The biaxial strain in the (010) plane at which the density of InTlTeSe (Ima2) reaches 7.548 g/cm³, within 0.020 g/cm³, is sought by calculations with PBEsol in GPAW. No settings other than -2, -1, 0, +1 and +2 % were considered in the runs.

The first calculation, at 0 %, results in 7.473 g/cm³. It is known that stretching a crystal usually lowers its density. As the current value is too low, -1 % is run next and gives 7.558 g/cm³. This result lies within the tolerance, so no further runs are made. An interpolation between the runs gives about -0.88 % as the setting for exactly 7.548 g/cm³.